# Finding the biaxial strain in the (0001) plane at which TaNbCo6 (P-6m2) reaches the wanted mean nearest-neighbour distance

At what biaxial strain in the (0001) plane does the mean nearest-neighbour distance of TaNbCo6 (P-6m2) come to 2.4795 Å, within 0.0040 Å? The runs below, done with PBEsol in GPAW 26.7.0, answer this. I should say that runs are possible at -2.4, -1.2, 0, +1.2 and +2.4 % and at nothing in between.

I started at +2.4 %, which gave 2.4930 Å. Up to now the value is too high. It is known that stretching a crystal usually moves its atoms apart. Following that, the search moves on to +1.2 %, where the result is 2.4771 Å. That meets the target within the tolerance, so there was no need to go further. In all, the search used two runs.